## Finding the pressure that gives Mn3CdTe4 (P-3m1) a chosen density

For Mn3CdTe4 (P-3m1), which pressure gives a density of 7.346 g/cm³? Within 0.070 g/cm³ is close enough. Calculations with MACE-MPA-0 in MACE will tell. Calculations can be run at 0, 1.5, 3, 4.5 and 6 GPa, and at no other setting.

At 1.5 GPa, the starting point, the value is 6.578 g/cm³. The current value is too low. It is known that pressure raises the density. This points towards 4.5 GPa, which gives 7.303 g/cm³. That lies within the tolerance. The search is complete after two runs.